Setting the minimum direct gap of GaInS2 (single layer) by biaxial strain in its plane

For GaInS2 (single layer), we look for the biaxial strain in its plane that brings the minimum direct gap to 1.944 eV, to within 0.060 eV, using LDA calculations in FLEUR MaX-R8.1. Before these calculations, the crystal structures were relaxed with PBEsol. Runs can be done only at -3, -1.5, 0, +1.5 and +3 %, and at no other settings.

The search opens with a run at -3 %. The result is 2.186 eV. Run one used an extreme setting, and its value was too high. That leaves settings on one side only, and 0 % comes next, giving 2.060 eV.

The last two runs, joined by a straight line, suggest about +2.8 %. At +3 %, the nearest setting on offer, the result is 1.493 eV. Since the target falls between the results at 0 % and +3 %, we try +1.5 %, which lies in between. The result is 1.759 eV. No setting hits the target. 0 % and +1.5 % are neighbouring settings whose results bracket 1.944 eV, but neither is within tolerance. The closer one is 0 %, at 2.060 eV, and a straight line between the two results crosses 1.944 eV at about +0.6 %.